The goal is an effective electron mass of 0.35 mₑ, within 0.01 mₑ. There are 9 crystals that contain tellurium to choose from, and each is calculated with PBEsol in VASP 6.6.1 only when needed. Earlier calculations give the band gap of each candidate, listed in the table below.

\begin{tabular}{lrr}
\hline
candidate & structure & band gap (eV) \\
\hline
Cd4Te3S & Pmm2 & 0.442 \\
WMoTeO9 & P3m1 & 1.339 \\
Ge2PbTe3 & P-3m1 & 0.352 \\
Mg4Te2SeS & Aem2 & 2.079 \\
LiYTe2 & R-3m & 0.731 \\
Al4Cu4TeSe3S4 & P1 & 1.227 \\
Li2Te & antifluorite & 2.336 \\
K9Te3HF2 & P-3m1 & 2.755 \\
Ca3SnTe4 & Pm-3m & 0.444 \\
\hline
\end{tabular}

To pick the next candidate, we use a trend seen in earlier results for crystals that contain tellurium: a larger band gap mostly comes with a larger effective electron mass.

The search begins with K9Te3HF2, whose effective electron mass is 0.39 mₑ.

Since the result is too high, we pick a crystal with a smaller band gap, namely Li2Te (2.336 eV), and get 0.35 mₑ.

The search among the candidates therefore ends with this crystal, whose result lies within the tolerance.